**Locating a crystal with a given electron affinity among films that contain barium**

Using HSE06@PBE in GPAW, we calculate the electron affinity of 12 films that contain barium one at a time until one comes to 1.20 eV, within 0.05 eV. We take the structures as relaxed with PBEsol, a separate method from the one behind the tabulated values.

Earlier calculations give the following values of band gap for the candidates.

| candidate | crystal structure | film | band gap (eV) |
|---|---|---|---|
| BaCSNCl(010) | P2_1/m | 9.1 Å | 5.20 |
| BaTlSiH(11-20) | P3m1 | 4.5 Å | 0.63 |
| BaNaBi(10-10) | P-62m | 14.8 Å | 0.81 |
| BaSnS2(010) | P2_1/c | 12.0 Å | 2.41 |
| BaSrCl4(101) | P4/mmm | 8.2 Å | 6.50 |
| BaSrPdO3(001) | – | 13 Å, Ba at the surface | 1.88 |
| BaTa2O6(100) | Pbam | 6.1 Å | 4.77 |
| BaCaSn2S4(010) | – | 12 Å, Ca at the surface | 2.41 |
| BaCa2F6(10-10) | P-3m1 | 10.5 Å | 7.67 |
| BaSrSnO4(001) | – | 13 Å, Sr at the surface | 4.15 |
| BaS(110) | – | 11 Å, Ba at the surface | 2.59 |
| BaSr2O3(10-10) | P-3m1 | 6.4 Å | 1.50 |

In earlier results for films that contain barium, candidates with a larger band gap have mostly had a smaller electron affinity, which points the search in a useful direction.

We start with BaCa2F6(10-10), whose electron affinity comes out as 1.01 eV. The value is below the target, so we turn to a crystal with a smaller band gap. For BaCSNCl(010), at 5.20 eV, the result is 1.19 eV. With 1.19 eV, BaCSNCl(010) meets the target of 1.20 eV, after two runs.